I looked for the pressure that brings the density of RbHf2GaO6 (P4/mmm) to 7.26 g/cm³, within 0.02 g/cm³, using PBEsol in VASP and trying one setting after another. Bear in mind that the calculations can be set up at 0, 2.5, 5, 7.5 and 10 GPa and at no other settings.

My starting point was 0 GPa, and the result there was 7.04 g/cm³. Since the value was too low and pressure raises the density, the sensible next step was 2.5 GPa. It gave 7.15 g/cm³. From a linear estimate based on the last two runs, the target should lie near 5.0 GPa, so I went to the nearest available setting, 5 GPa, and got 7.26 g/cm³. Since this lies within the tolerance, the search was complete after three runs.